Here we search for one setting. What biaxial strain in the (11-20) plane brings the maximum zone-centre phonon frequency without LO shift of ScInN2 (R-3m) to 572.54 cm⁻¹? We accept any result within 2.00 cm⁻¹. The runs use VASP with PBEsol. The answer must come from the settings we can actually run. Those are 0, +1, +2 and +3 %, and only those.

First try: 0 %. This gives 582.63 cm⁻¹.
The first run sat at the edge of the available settings. Its result was too high, so every remaining candidate lies on one side. We try +2 % and get 561.32 cm⁻¹.
A linear estimate gives about +0.9 %. We pick +1 %, the closest available setting. The run gives 571.96 cm⁻¹.
The result lies within the tolerance. The search is over after three runs.